This section finds the strain along [1-100] under uniaxial stress giving Co3Mo (P6_3/mmc) a mean nearest-neighbour distance of 2.459 Å, within 0.002 Å, using SevenNet-0 calculations in SevenNet 0.13.0. The data set contains runs at -3, -2, -1 and 0 % and at no other settings.

A first calculation at 0 % gives 2.493 Å. -1 % is chosen next. The value so far is too high, and stretching a crystal usually moves its atoms apart. The run with -1 % gives 2.482 Å. A linear estimate based on the last two runs gives -3.1 %. The closest available setting is -3 %. It yields 2.458 Å. This is within the tolerance, and the search ends.